Finding a target density among crystals that contain hafnium

Using MACE with MACE-MPA-0, we calculate the density of 10 crystals that contain hafnium one at a time, until one reaches 5.8 g/cm³ within 0.3 g/cm³.

For every candidate the mean atomic mass is known in advance, as listed below.

| candidate | structure | mean atomic mass (u) |
|---|---|---|
| HfTa3N4 | P4/mmm | 97.17 |
| Zr2HfN3 | Immm | 67.16 |
| MgHfAl2O6 | P4/mmm | 35.28 |
| ZrHfSi4 | Amm2 | 63.68 |
| Hf2WMo3N6 | P3m1 | 76.06 |
| ZrHfTi2O8 | Amm2 | 41.12 |
| HfMoO5 | Pm | 50.63 |
| Hf3Ta2 | P3m1 | 179.47 |
| BaHf2PbO6 | Amm2 | 79.75 |
| ZrHf3AsC3 | Pmmm | 92.21 |

Among crystals that contain hafnium, a higher mean atomic mass has mostly gone together with a higher density in earlier results. This helps us decide which candidate to try next. For ZrHfTi2O8, the first crystal we calculate, the density is 6.3 g/cm³. Since the value is too high, the next candidate should have a lower mean atomic mass. We take MgHfAl2O6, with 35.28 u, which gives 6.0 g/cm³. That matches the target of 5.8 g/cm³, so this is the crystal we wanted, and the search is complete after two runs.